Our target is a mean nearest-neighbour distance of 2.7393 Å for WTe2 (single layer), within 0.0006 Å, and the setting to vary is the biaxial strain in its plane. Each run is a SevenNet-0 calculation in SevenNet. Any answer has to come from a short list, since runs are available at -1.6, -0.8, 0, +0.8 and +1.6 % and nowhere in between.

The opening run is made at -1.6 % and returns 2.7438 Å.

The search began at an extreme setting, and the result came out too high. That leaves settings on one side only. Trying 0 % next gives 2.7364 Å.

If the last two results are joined by a straight line, the target lies at about -0.63 %. The nearest setting available, -0.8 %, gives 2.7390 Å.

The result is within the tolerance, so the search finishes after three runs.